For Ga2TeSe (P-3m1), the biaxial strain in the (0001) plane is varied until the calculated density equals 5.24 g/cm³ within 0.01 g/cm³. All runs use MACE-MPA-0+D3(BJ) in MACE. Calculations are available only at the settings -2, -1, 0, +1 and +2 %.

The first run, at 0 %, gives 5.32 g/cm³.

It is established that stretching a crystal usually lowers its density. Since the value so far is too high, the search moved to +2 %, where the calculation gave 5.17 g/cm³.

The last two results, joined by a straight line, point to about +1.1 %. Since the nearest available setting is +1 %, the next run is made there. It gives 5.24 g/cm³.

Since this value is within the tolerance of the target value, no further runs are needed.

All of the runs described so far are collected in the following table in the order in which they were made.

```
strain (%)  density (g/cm³)
0                      5.32
2                      5.17
1                      5.24
```